Calculations with PBE+D3(BJ), run in VASP, were set up to find the pressure at which the change in volume per atom of Ag (fcc) reached -7.27 %, give or take 0.40 %. Only a fixed set of settings was available for the simulations: 5, 10, 15 and 20 GPa.

The first run, at 5 GPa, gave -3.92 %.

The first run had used the setting at one end of the range, and its value came out too high. That left only settings on one side, so the next run used 10 GPa, which gave -7.02 %. That settled it. The result lay within the tolerance, and two runs had been enough.